We ask at which strain along [100] under uniaxial stress the minimum direct gap of SiGeSn2O8 (Pmmm) reaches 1.84 eV, within 0.01 eV. We answer this with r2SCAN+D3(BJ) calculations in VASP. We used structures relaxed previously with r2SCAN. Calculations are available only at -0.5, 0, +0.5 and +1 %.

At 0 %, the first calculation yields 1.81 eV. This is below the target. We probe a second setting, +0.5 %, to find the trend. The result is 1.78 eV. Fitting a straight line to the last two points gives roughly −0.50 %. The nearest setting we can use is −0.5 %. It returns 1.84 eV. This is within the tolerance, so no further run is needed.